The question here is which strain along [100] under uniaxial stress brings the volume per atom of LaAl2BiO6 (I-42m) to 10.89 Å³ within 0.01 Å³. It is answered with r2SCAN calculations in VASP 6.6.1. The choice is limited to -0.75, 0, +0.75 and +1.5 %, because runs were possible only at these settings.

Starting at 0 % gives a value of 10.80 Å³.

Up to this point the value was too low. It is known that stretching a crystal usually gives it more volume, so the search moved to +0.75 % and obtained 10.84 Å³.

The last two runs give a linear estimate of about +1.69 %. The nearest setting to this is +1.5 %, where the result is 10.89 Å³.

The result lies close enough to 10.89 Å³ to count as a match, and the search stopped here.